Find the biaxial strain in the (001) plane that brings the volume per atom of Mg2Pb (antifluorite) to 27.49 Å³ within 0.05 Å³. Calculations use PET-OMat-S in UPET. Only -1.5, -0.75, 0, +0.75 and +1.5 % may be used as settings for the runs.

The first run, at +1.5 %, gives 28.00 Å³. At present the value is too high. It is known that stretching a crystal usually gives it more volume, so the search moves to +0.75 %. This gives 27.76 Å³.

A straight line through the two latest results meets the target near -0.09 %, so the next run is at 0 %: 27.51 Å³. That lies within the tolerance, and the search is complete after three runs.

All the runs mentioned so far are given in the table below, in the order of calculation.

```
strain (%)  volume per atom (Å³)
1.5                        28.00
0.75                       27.76
0                          27.51
```